Among 8 crystals that contain bismuth, one with a maximum zone-centre phonon frequency without LO shift of 485 cm⁻¹ (tolerance 20 cm⁻¹) is wanted. Candidates are calculated singly with PBE in Quantum ESPRESSO.

The mean atomic mass of each candidate is already known:

| candidate | structure | mean atomic mass (u) |
|---|---|---|
| CsBiF6 | R-3 | 57 |
| NaLiBi2O6 | R3 | 54 |
| AlInBiSb | R3m | 118 |
| InBi | P4/nmm | 162 |
| KBiO2 | R-3m | 70 |
| LiBeBi | P6_3/mmc | 75 |
| BiTe | rock salt | 168 |
| Au2Bi | cubic Laves | 201 |

Previous results for crystals that contain bismuth show mean atomic mass and maximum zone-centre phonon frequency without LO shift moving in opposite directions in most cases, with a higher mean atomic mass usually paired with a lower maximum zone-centre phonon frequency without LO shift. This guides the selection.

The search begins with NaLiBi2O6, whose maximum zone-centre phonon frequency without LO shift is 577 cm⁻¹. Above the target, so the search turns to a higher mean atomic mass. LiBeBi, at 75 u, yields 498 cm⁻¹. With this result, the sought crystal is found and the search is complete.